**The share of Ti replaced by Ni required for a target volume per atom of Ti (hcp)**

For Ti (hcp), the share of Ti replaced by Ni is sought at which the volume per atom comes to 13.62 Å³ within 0.50 Å³. The runs use MACE-MPA-0 in MACE. Calculations are available only at the following settings: 0, 25, 62.5, 75 and 100 %.

The search begins at 100 %, with a result of 10.90 Å³. Since the first run sat at the edge of the available settings and fell short, the next run uses 75 % from the remaining side. The result is 11.80 Å³. A linear estimate from the last two runs points to about 24 %. The closest setting available is 25 %, which gives 15.04 Å³. Drawing a straight line through the last two results puts the target near 47 %. At 62.5 %, the nearest setting, the value is 12.62 Å³. No available setting meets the target of 13.62 Å³. The results for the neighbouring settings 25 % and 62.5 % bracket it, but neither lies within the tolerance. The closest is 62.5 %, with 12.62 Å³. A straight line between the two results reaches the target at about 47 %.

The runs appear in the table below in the order in which they were carried out.

| share replaced (%) | volume per atom (Å³) |
|---|---|
| 100 | 10.90 |
| 75 | 11.80 |
| 25 | 15.04 |
| 62.5 | 12.62 |